We search 13 gallium-doped crystals for a maximum gap near the Fermi level of 0.6 eV, allowing 0.1 eV. The candidates are calculated one after another with LDA, using VASP. We begin from earlier calculations, which give the following change in volume per atom for the candidates.

| candidate | crystal structure | defect | change in volume (%) |
|---|---|---|---|
| Si3GeO8 | C2/m | Ga-doped, cell of 36 atoms | 2.278 |
| GeO2 | P4_2/mnm | Ga-doped, cell of 24 atoms | 1.222 |
| MgHgS2 | R3m | Ga-doped, cell of 28 atoms | 0.557 |
| Si3N4 | P31c | Ga-doped, cell of 28 atoms | 2.182 |
| TiSiO4 | Cmmm | Ga-doped, cell of 24 atoms | −0.322 |
| K2PtS2 | Immm | Ga-doped, cell of 35 atoms | 0.762 |
| Mg2ZnO3 | P3m1 | Ga-doped, cell of 36 atoms | 0.887 |
| Al3AsP2 | Imm2 | Ga-doped, cell of 30 atoms | −0.138 |
| MgZn2CdO4 | Pmm2 | Ga-doped, −3% biaxial strain in the (100) plane, cell of 32 atoms | −0.727 |
| Sc2AlN3 | Cmcm | Ga-doped, cell of 24 atoms | 0.786 |
| SrTiO3 | cubic perovskite | Ga-doped, cell of 40 atoms | 0.009 |
| InP | zinc blende | Ga-doped, cell of 32 atoms | −1.393 |
| InAlN2 | P3m1 | Ga-doped, cell of 36 atoms | 0.391 |

The choice is guided by earlier results for gallium-doped crystals, in which a larger change in volume per atom mostly comes with a larger maximum gap near the Fermi level.

The first candidate is Ga-doped TiSiO4, with a maximum gap near the Fermi level of 1.7 eV. The result is above the target. We therefore turn to a crystal with a smaller change in volume per atom, namely Ga-doped InP (−1.393 %), and obtain 0.6 eV. No further crystals need to be checked, since this one is within the tolerance of the target.